Calculations with PBEsol in VASP are run on one candidate at a time to find which of 10 crystals that contain oxygen has a maximum zone-centre phonon frequency without LO shift of 994.8 cm⁻¹, within 20.0 cm⁻¹.

Earlier calculations supply the mean nearest-neighbour distance for the candidates, tabulated here.

| candidate | mean nearest-neighbour distance (Å) |
|---|---|
| NaYO2 (P6_3/mmc) | 2.164 |
| Sr2SiO4 (I4/mmm) | 2.024 |
| SnSiO3 (R-3) | 1.854 |
| TiSiO4 (Cmcm) | 1.672 |
| TeSO6 (R-3) | 1.703 |
| Ca3BPO3 (P6_3/mmc) | 1.948 |
| Ba2TiPbO6 (P4mm) | 2.141 |
| MgZn2CdO4 (P3m1) | 1.991 |
| LaAlO3 (Imma) | 2.010 |
| Li6PIO5 (F-43m) | 1.876 |

For crystals that contain oxygen, earlier data link a larger mean nearest-neighbour distance to a lower maximum zone-centre phonon frequency without LO shift in most cases, and this steers the selection.

1. First comes LaAlO3. Its maximum zone-centre phonon frequency without LO shift is 754.9 cm⁻¹.
2. The last result is too low, so a crystal with a smaller mean nearest-neighbour distance comes next: SnSiO3, at 1.854 Å. It gives 775.4 cm⁻¹.
3. The result falls short, so a smaller mean nearest-neighbour distance is tried: TeSO6, at 1.703 Å, gives 773.1 cm⁻¹.
4. Contrary to the rule of thumb, the result for TeSO6 moves away from the target, so the mean nearest-neighbour distance is only a rough guide. The search continues. As the value is below the target, TiSiO4 is chosen next for its smaller mean nearest-neighbour distance of 1.672 Å. It yields 995.1 cm⁻¹.

The search ends with this crystal, which meets the target after four runs.